Search over pressure for Y4Sb2Te3 (P-43m): the volume per atom should come to 38.0 Å³ within 0.4 Å³. Calculations: PBE, the unnamed code. Runs are limited to 0, 2, 4 and 8 GPa.

The first run, at 0 GPa, gives 41.1 Å³.

So far the result is too high. Because pressure lowers the volume per atom, the search moves to 2 GPa. The result there is 38.0 Å³.

This meets the target within the tolerance, and no further runs are needed.